# Finding the strain along [001] under uniaxial stress that gives YTaGe2O8 (I-4m2) a chosen density

For YTaGe2O8 (I-4m2), we look for the strain along [001] under uniaxial stress that gives a density of 6.10 g/cm³ (within 0.01 g/cm³). Calculations with LAK in VASP will tell us. Runs are possible at 0, +1.5, +3 and +4.5 %, and at no other setting.

We begin with a run at +1.5 %. It returns 6.17 g/cm³. So far the value is too high. Since stretching a crystal usually lowers its density, the search moves to +3 %. That run gives 6.13 g/cm³. From a straight line through the last two results, we expect the target near +4.1 %. The nearest setting on offer is +4.5 %. There we get 6.10 g/cm³. This is close enough to the target of 6.10 g/cm³. We stop here.